Finding the strain along [010] under uniaxial stress that gives HfTiO4 (Cm) a chosen transverse strain

This section finds the strain along [010] under uniaxial stress at which HfTiO4 (Cm) has a transverse strain of -0.294 %, within 0.050 %. The runs use PBE in the unnamed plane-wave code. Values can be obtained at -2, -1, +1 and +2 %, but not in between.

Starting at -1 %, the value is 0.273 %. The result so far is too high. Since a crystal that is stretched in one direction usually shrinks across it, the next setting is +1 %. It gives -0.268 %. With this, the target is reached. Two runs were needed in total.